We look for a band gap of 3.300 eV, within 0.200 eV, among 11 crystals that contain chlorine. Each candidate is calculated in turn with PBE in VASP. The formation energy of each candidate is known from earlier calculations:

| candidate | structure | formation energy (eV/atom) |
|---|---|---|
| CsSrI2Cl | P4/mmm | -1.9509 |
| Sr2SCl2 | Ibam | -2.2285 |
| Cu2SnP2Cl2 | Fmm2 | -0.2041 |
| Cs2SrPbCl6 | P4/mmm | -1.9386 |
| Cs2IrI3Cl3 | R3m | -1.0409 |
| Ag4Au2BrCl5 | P3m1 | -0.2809 |
| CsKScAgCl6 | F-43m | -1.7856 |
| Cs2Li2Br3Cl | P4mm | -1.7921 |
| Cs2InBiBr4Cl2 | I4/mmm | -1.3449 |
| CsClO4 | F-43m | -0.6557 |
| Hg2SbCl | R3m | -0.1770 |

To choose among the candidates, we use what earlier results show for crystals that contain chlorine: a higher formation energy mostly comes with a smaller band gap. We start with Cs2InBiBr4Cl2. Its band gap comes out as 0.949 eV. The result is too low. We move to a crystal with a lower formation energy, Sr2SCl2 (-2.2285 eV/atom), which gives 3.176 eV. This crystal is the one that was looked for, so the search stops here.